## Finding the biaxial strain in the (001) plane that gives NiGe (Pnma) the wanted density

Let's find, for NiGe (Pnma), the biaxial strain in the (001) plane at which the density is 8.001 g/cm³, allowing 0.010 g/cm³ either way. The calculations are done with MACE-MPA-0 in MACE 0.3.16. Before guessing, remember that the setting can only be -2, -1, 0, +1 and +2 %, because those are the runs we are able to do.

At 0 %, the first calculation comes out at 7.950 g/cm³. So far the result is too low. We know that stretching a crystal usually lowers its density. That points us to -2 %, which comes out at 8.067 g/cm³. Put a straight line through the last two results and it crosses the target around -0.9 %. The closest setting on offer is -1 %, which gives 8.008 g/cm³. Close enough to 8.001 g/cm³, and the search ends after three runs.